### Selecting from crystals of space group Pm on the basis of band gap

Among 12 crystals of space group Pm, we seek one with a band gap of 0.86 eV to within 0.08 eV, calculating the band gap with GLLB-SC in GPAW for one candidate at a time. The calculations employ structures relaxed in advance with PBE.

The mean atomic mass, already known for every candidate, is listed below.

| candidate | mean atomic mass (u) |
|---|---|
| Zn7HgSe8 | 80.6 |
| MgZn7O8 | 38.1 |
| AlGa2BAs4 | 59.6 |
| Zn2Hg2SeS3 | 88.4 |
| Cd4TeSeS2 | 90.0 |
| ScGa2BAs4 | 61.9 |
| Hf2GeSn3N8 | 64.1 |
| ScGa2BP4 | 39.9 |
| Zn3Be2Te3SeS | 70.8 |
| Hf5GeN8 | 76.9 |
| ScGa2BN4 | 31.4 |
| Al3GaAs2P2 | 45.3 |

In the case of crystals of space group Pm, earlier work shows that a higher mean atomic mass is largely associated with a smaller band gap, and the search is steered accordingly.

The initial calculation, for Al3GaAs2P2, returns a band gap of 2.54 eV. Since the result lies above the target, the next candidate should have a higher mean atomic mass. The choice is Zn7HgSe8 (80.6 u), giving 1.40 eV. As this exceeds the target, a crystal with a higher mean atomic mass is chosen next: Cd4TeSeS2, with 90.0 u, which gives 0.91 eV. The result agrees with 0.86 eV within the tolerance, so this crystal is the one sought.